We look for a mean nearest-neighbour distance of 2.297 Å, within 0.010 Å, among 12 crystals that contain carbon. Each candidate gets its own vdW-DF-cx calculation in SIESTA. For guidance, here is the known mean atomic mass of each candidate:

```json
[
  {"candidate": "Zr3Al2W3C4 (P3m1)", "mean atomic mass (u)": 77.27},
  {"candidate": "Zr2Mo3Sn2C3 (P3m1)", "mean atomic mass (u)": 74.38},
  {"candidate": "ZrSiC2 (P6_3mc)", "mean atomic mass (u)": 35.83},
  {"candidate": "Hf3Al2W3C4 (P3m1)", "mean atomic mass (u)": 99.08},
  {"candidate": "SnC (zinc blende)", "mean atomic mass (u)": 65.36},
  {"candidate": "SiSnPbC (Pmm2)", "mean atomic mass (u)": 91.50},
  {"candidate": "CrPC (R-3m)", "mean atomic mass (u)": 31.66},
  {"candidate": "HfMo2CN2 (P3m1)", "mean atomic mass (u)": 68.40},
  {"candidate": "Ti3Al2W3C4 (P3m1)", "mean atomic mass (u)": 66.43},
  {"candidate": "Y6Tl2SiC (Fm-3m)", "mean atomic mass (u)": 98.23},
  {"candidate": "TaSiC2 (P-4m2)", "mean atomic mass (u)": 58.26},
  {"candidate": "HfSiC2 (P6_3mc)", "mean atomic mass (u)": 57.65}
]
```

Earlier results for crystals that contain carbon show that a higher mean atomic mass mostly goes with a larger mean nearest-neighbour distance. This guides the choice among these candidates. SnC is calculated first and gives 2.206 Å. Since the result is too low, the next choice is Zr3Al2W3C4, with a higher mean atomic mass of 77.27 u. The calculation gives 2.290 Å. This is within the tolerance. The search is complete.